Goal: among 16 films with (110) faces that contain sulfur, find one with an ionisation energy of 6.12 eV within 0.08 eV. The ionisation energy is computed with PBEsol in VASP for one candidate after another.

Earlier calculations give the mean nearest-neighbour distance for each candidate, as follows.

```
candidate      crystal structure                     film  mean nearest-neighbour distance (Å)
Pb2SeS(110)               P4/mmm                    9.0 Å                                2.909
Hg5Se2S3(110)                  –  10 Å, Se at the surface                                2.526
ZnS(110)             zinc blende                    3.8 Å                                2.238
BaS(110)               rock salt                   15.7 Å                                3.096
Zn2SeS(110)                    –    8 Å, S at the surface                                2.318
MgCdS2(110)               P4/mmm                   15.9 Å                                2.611
Pb2TeS(110)               P4/mmm                   12.6 Å                                2.888
CdS(110)             zinc blende                    6.2 Å                                2.474
Zn5S3O2(110)                   –   10 Å, O at the surface                                2.115
LaSO(110)                   Cmce                    5.4 Å                                2.145
Pb3TeSeS(110)               I4mm                    9.3 Å                                2.881
SnS(110)                    Pnma                    7.5 Å                                2.602
TiSnS4(110)                 Imma                    5.0 Å                                2.343
Pb4Se3S(110)              P4/mmm                    6.0 Å                                2.748
SiS2(110)                  I-42d                   13.3 Å                                2.100
ZrSnS4(110)                 Imma                    5.1 Å                                2.400
```

Earlier results for films with (110) faces that contain sulfur show that those with a larger mean nearest-neighbour distance mostly have a lower ionisation energy. This relation guides the choice among the candidates.

Starting with Zn2SeS(110), I obtain an ionisation energy of 5.84 eV. Below the target, so next comes ZnS(110), whose mean nearest-neighbour distance is smaller at 2.238 Å. It gives 6.07 eV. That is within tolerance of the target, so this is the crystal the search was for.